Using PBEsol in VASP, the biaxial strain in its plane is varied until the mean nearest-neighbour distance of W2SeS3 (single layer) lies within 0.0020 Å of 2.4307 Å. Only the settings 0, +0.75, +1.5 and +3 % were available for the runs.

The search begins at 0 %, with a result of 2.4177 Å. The value so far is too low. Since stretching a crystal usually moves its atoms apart, the next setting is +0.75 %, which gives 2.4221 Å.

Drawing a straight line through the last two results puts the target at about +2.22 %. Of the available settings, +1.5 % is nearest, and it gives 2.4268 Å. The last step went the right way but not far enough, so the next run is at +3 %, further on. It gives 2.4367 Å. None of the settings meets the tolerance. The results for +1.5 % and +3 %, which are neighbours, lie on either side of 2.4307 Å. Closest is +1.5 % with 2.4268 Å, and linear interpolation between the two places the target near +2.09 %.